Using PET-OMAD-S in UPET, we work through 14 crystals that contain boron, one at a time, in search of a shear modulus of 225 GPa within 8 GPa. Previous calculations already determine the mean nearest-neighbour distance for every candidate, which the table summarises.

| candidate | mean nearest-neighbour distance (Å) |
|---|---|
| AlB3P4 (P3m1) | 2.016 |
| AlB3As2P2 (R3m) | 2.036 |
| In4BP5 (Cm) | 2.319 |
| AlB3N4 (P-43m) | 1.637 |
| BaB6 (Pm-3m) | 1.938 |
| AlB2SbP2 (I-4m2) | 2.123 |
| AlIn4BAs6 (P3m1) | 2.467 |
| In2B2SbP3 (Cmm2) | 2.171 |
| ZrTi2B6 (R-3m) | 1.980 |
| In7BAs8 (Pmm2) | 2.493 |
| Ti2AlB6 (R-3m) | 1.935 |
| HfNbB2 (Pmn2_1) | 2.151 |
| LaB2C2 (P4/mbm) | 1.791 |
| AlB2SbAsP (Cm) | 2.134 |

Earlier results establish a rule that holds for crystals that contain boron: as the mean nearest-neighbour distance rises, the shear modulus mostly falls. This rule steers the search.

We begin with In2B2SbP3, which gives 19 GPa.

The result is too low. A smaller mean nearest-neighbour distance points to AlB3N4, with 1.637 Å, and the calculation gives 228 GPa.

This crystal meets the target of 225 GPa, and the search stops.